A target ionisation energy of 5.34 eV for NbCoS4 (single layer), within 0.01 eV, is approached by varying the strain along a shortest lattice vector under uniaxial stress, with each run computed using PBE in Quantum ESPRESSO 7.5. The search was confined to the discrete settings 0, +0.5, +1 and +1.5 %.

A value of 5.26 eV results from the initial calculation at 0 %. The value from the first run at an extreme setting was found to be too low, which left settings on one side only. +0.5 % was taken next and gave 5.29 eV. The target is estimated at roughly +1.33 % by a straight line through the last two points. The calculation is performed at the nearest available setting, +1.5 %, giving 5.34 eV. This result is within the tolerance, so the search was concluded.

The calculations described above are collected below, ordered as they were performed.

| strain (%) | ionisation energy (eV) |
|---|---|
| 0 | 5.26 |
| 0.5 | 5.29 |
| 1.5 | 5.34 |